### Searching among crystals that contain niobium for a chosen maximum zone-centre phonon frequency without LO shift

Here 13 crystals that contain niobium are screened for a maximum zone-centre phonon frequency without LO shift of 732.02 cm⁻¹, within 20.00 cm⁻¹. The maximum zone-centre phonon frequency without LO shift of each candidate is computed separately with PET-OMat-S in UPET. The candidates are listed below together with their bulk modulus. Each value is taken from earlier calculations.

```
candidate    structure  bulk modulus (GPa)
ZrTa2Nb2N5        R-3m              282.26
Ta2NbCN2          Amm2              291.55
TaNbW2          P4/mmm              231.13
Zr2NbCN2          P3m1              244.19
Ta2Nb3V2C7         R3m              289.34
Nb3Co6CuW3          Cm              219.21
TiTa4NbC6         P3m1              298.36
TiTa2Nb2WN6        P-6              281.08
NbW2C3        P6_3/mmc              257.28
NbMo              Cmm2              207.83
TaNbW2Si8         Cmm2              190.63
Nb2AlN        P6_3/mmc              182.82
Ti2Nb4C3         P-3m1              178.68
```

Among crystals that contain niobium, a higher bulk modulus mostly goes with a higher maximum zone-centre phonon frequency without LO shift, as earlier results show. The search uses this to choose the next candidate. The search starts with NbMo, which gives 235.07 cm⁻¹. Since the result is too low, Ta2NbCN2 is chosen next for its higher bulk modulus of 291.55 GPa. It yields 740.02 cm⁻¹. This value is within the tolerance. The search thus ends after two runs with this crystal.